# Finding the share of As replaced by P that gives CoNiAs2 (Pmma) a chosen formation energy

For CoNiAs2 (Pmma), we look for the share of As replaced by P at which the formation energy comes to −0.4555 eV/atom, within 0.0100 eV/atom. Each run is a calculation with PET-OMat-S in UPET. Calculations are available only at the following settings: 0, 25, 50, 75 and 100 %.

The search begins at 0 %, where the result is −0.2657 eV/atom. Since the first run already sat at one end of the range of settings and its value was too high, the remaining candidates all lie on one side of it. Of these, 50 % comes next, and it gives −0.3483 eV/atom. The direction was right, but the step was too small. A run further on, at 100 %, gives −0.4599 eV/atom. This meets the target. At 100 % the value is −0.4599 eV/atom, and the search took three runs.